### Finding the right pressure for a chosen volume per atom in Rb2HgF4 (I4/mmm)

We look for the pressure that gives Rb2HgF4 (I4/mmm) a volume per atom of 20.58 Å³, within 0.05 Å³. Each run is a PBEsol calculation in GPAW. Runs were possible at a fixed set of settings only. These were 0, 0.5, 1, 1.5 and 2 GPa.

The first run is at 2 GPa. It gives 19.62 Å³. The search tries 1 GPa next and gets 20.06 Å³. The reason for this choice is simple. The value was too low, and pressure lowers the volume per atom.

A linear estimate from the last two results points to about -0.18 GPa. We run the closest setting, 0 GPa, and get 20.57 Å³. The value is within the tolerance. No further runs are needed.